### Finding the share of Zr replaced by Pt that gives Zr3Se2S4 (single layer) a target film height

At which share of Zr replaced by Pt does the film height of Zr3Se2S4 (single layer) come to 3.238 Å, within 0.030 Å? Calculations with SevenNet-0 in SevenNet answer the question. Runs exist only at the following settings: 0, 33.3, 66.7 and 100 %.

Starting at 100 %, the calculation gives 2.741 Å. A value that is too low at the outermost setting leaves only one direction open. The search therefore tries 33.3 % next and obtains 3.102 Å.

A straight line through the two latest runs hits the target at roughly 8 %. At 0 %, the nearest available setting, the result is 3.246 Å. That matches the target of 3.238 Å within the tolerance, and the search ends after three runs.